## Which of the crystals that contain magnesium has the band gap I want?

The question now is which of 12 crystals that contain magnesium has a band gap of 4.927 eV, to within 0.200 eV. I calculate the band gap with PBE+D3 in Quantum ESPRESSO 7.5, one candidate at a time. The table below lists the volume per atom of every candidate, taken from earlier calculations.

\begin{tabular}{lrr}
\hline
candidate & structure & volume per atom (Å³) \\
\hline
Mg3ZnO4 & P4/mmm & 9.5 \\
Mg3Sb2 & Pn-3m & 28.6 \\
MgZn2CdO4 & I4/mmm & 10.8 \\
MgO & rock salt & 9.4 \\
Mg2Pb & antifluorite & 26.7 \\
Mg2SiO4 & spinel & 9.5 \\
MgS & rock salt & 17.5 \\
MgZnTe2 & P-4m2 & 30.8 \\
MgBi2 & P6/mmm & 29.9 \\
Mg2Sn & antifluorite & 25.6 \\
MgCuSb & half-Heusler & 19.4 \\
Mg3P2 & Pn-3m & 21.1 \\
\hline
\end{tabular}

Earlier results tell me that, for crystals that contain magnesium, the band gap mostly goes down when the volume per atom goes up. This guides which candidate I try next.

To begin, I calculate Mg3Sb2 and obtain a band gap of 0.410 eV. That is too low, so I turn to a crystal with a smaller volume per atom: MgO, at 9.4 Å³. It gives 4.735 eV. This is near enough to 4.927 eV, and I take this crystal as the one sought.